Among 9 crystals of space group R3m that contain carbon, which one has a Fermi velocity of 9.14 ×10⁵ m/s (within 0.20 ×10⁵ m/s)? We compute candidates singly with r2SCAN+rVV10 in VASP. We take the crystal structures from an earlier relaxation with rev-vdW-DF2. Each candidate comes with a known mean atomic mass, listed below.

\begin{tabular}{lr}
\hline
candidate & mean atomic mass (u) \\
\hline
GeSnPbC & 102.64 \\
VInGeC & 62.60 \\
SnPbTeC & 116.38 \\
MoGeSnC & 74.83 \\
NbSiSnC & 62.93 \\
SiSnPbC & 91.50 \\
TiSiSnC & 51.67 \\
VGeSnC & 63.57 \\
SnGeSiC & 57.86 \\
\hline
\end{tabular}

For crystals of space group R3m that contain carbon, earlier results link a higher mean atomic mass mostly to a higher Fermi velocity. We pick candidates with this in mind.

1. The first candidate is SnGeSiC, and its Fermi velocity comes out as 8.72 ×10⁵ m/s.
2. That is too low, so we take a crystal with a higher mean atomic mass: VInGeC, with 62.60 u. It gives 3.95 ×10⁵ m/s.
3. VInGeC goes against the rule of thumb and moves away from the target. The mean atomic mass alone does not decide, and we go on. Since the value is too low, we choose SnPbTeC, with a higher mean atomic mass of 116.38 u, and obtain 9.14 ×10⁵ m/s.

The result satisfies the target 9.14 ×10⁵ m/s, so the search ends here. It takes three runs.